**Which of the crystals of three elements meets a set formation energy**

Which of 10 crystals of three elements has a formation energy of -0.20 eV/atom, within 0.05 eV/atom? To answer this, LDA calculations in SIESTA were run for one candidate at a time. Each candidate's mean nearest-neighbour distance, as obtained in earlier calculations, is given in the following table.

```
candidate,structure,mean nearest-neighbour distance (Å)
AlAuS2,I-42d,2.3121
KCd4P3,R-3m,2.6370
TaCrAl10,P312,2.6879
In6SbAs5,P3m1,2.6299
TaVS5,Pm,2.2736
Ta2MoSi6,I4/mmm,2.6203
InCuO2,R-3m,1.8964
YBi3Cl12,Im-3m,2.6296
HfWO4,Pc,2.0225
WSnTe4,P-6m2,2.8996
```

The search drew on earlier results for crystals of three elements, in which a larger mean nearest-neighbour distance mostly coincided with a higher formation energy.

The first candidate was WSnTe4, with a calculated formation energy of 0.07 eV/atom. Above target, so the search moved to a smaller mean nearest-neighbour distance: TaCrAl10 (2.6879 Å) gave -0.14 eV/atom. A straight line through the two latest results set the target near a mean nearest-neighbour distance of 2.6274 Å, so YBi3Cl12, at 2.6296 Å, was calculated next. It gave -1.40 eV/atom. Since the value fell short of the target, KCd4P3 was chosen for its larger mean nearest-neighbour distance of 2.6370 Å. Its result was -0.18 eV/atom. It matched -0.20 eV/atom within the tolerance, which identified it as the crystal looked for. The search took four runs.